Here the goal is a volume per atom of 31.7 Å³ for In4As3P (P-43m), within 0.2 Å³, and the setting to vary is share of As replaced by Sb. All runs use PBE in GPAW. The available runs are at 0, 33.3, 66.7 and 100 %, and computing at any other setting was not possible.

First try: 33.3 %, which gives 30.2 Å³. The result falls short, but one point can't tell which way to move. At 66.7 %, the second run gives 31.8 Å³. That is within tolerance of the target, so the search stops here.